This search varies the strain along [100] under uniaxial stress for Rb2BrF (P4/mbm) until its volume per atom comes within 0.02 Å³ of 32.11 Å³. Each run uses PBE in the unnamed code. Runs are possible only at -1, -0.5, 0, +0.5 and +1 %.

We start at 0 % and get 32.35 Å³. With the value too high, the search turns to -0.5 %, because stretching a crystal usually gives it more volume. The run gives 32.24 Å³. The linear estimate from the last two runs is about -1.09 %. We run at -1 %, the closest available setting, and get 32.12 Å³. This meets the target of 32.11 Å³ within the tolerance, and the search stops.

Here are the runs, listed in the order in which they were carried out.

```
strain (%)	volume per atom (Å³)
0	32.35
-0.5	32.24
-1	32.12
```